The question is which share of In replaced by Al gives GaInAs2 (Cm) a mean nearest-neighbour distance of 2.508 Å, within 0.004 Å. Runs at several settings with MACE-MPA-0 in MACE answer it. For reference, the available settings are 0, 33.3, 66.7 and 100 %, and no others.

The first run, at 0 %, gives 2.553 Å.

A value above the target at the outermost setting leaves settings on one side only. The next, 66.7 %, yields 2.490 Å.

A straight line through the last two runs reaches the target at about 48 %. The nearest available setting is 33.3 %, which gives 2.510 Å.

With this, the target of 2.508 Å is reached within the tolerance, and no further runs are needed.